At which biaxial strain in the (100) plane does the volume per atom of NiAg11Sn3Sb (Pm) come to 17.534 Å³, within a tolerance of 0.010 Å³? Calculations with PBEsol, carried out in VASP 6.6.1, are used to answer this. Runs were possible at -3, -2, -1 and 0 % only, and the discussion below is confined to these settings.

Beginning at 0 %, the first run returns 17.781 Å³. At -1 %, the calculation gives 17.685 Å³. This setting was selected because the preceding value was too high and because stretching a crystal usually gives it more volume. The straight line defined by the last two results crosses the target at roughly -2.6 %. The run at -3 %, the nearest setting, gives 17.528 Å³. The result agrees with the target of 17.534 Å³ to within the tolerance, so no further runs are required.

In summary, the complete sequence of runs is set out in the following table.

```
strain (%)  volume per atom (Å³)
0                         17.781
-1                        17.685
-3                        17.528
```